# Tuning AlCo (CsCl type) to a wanted change in volume per atom by varying the pressure

The question is at which pressure the change in volume per atom of AlCo (CsCl type) reaches −6.9 %, within 0.3 %. I answered it with PBE calculations in VASP 6.6.1. You can't pick an arbitrary value here. Runs are possible only at 5, 10, 15 and 20 GPa.

The run at 10 GPa is the starting point, and it yields −4.9 %.
Too high, but a single run doesn't show the trend. A second run at 20 GPa gives −8.8 %.
A linear estimate from the last two runs says about 15.1 GPa. So the next run is at 15 GPa, the nearest available, giving −6.9 %.
That meets the target within the tolerance, and the search ends here.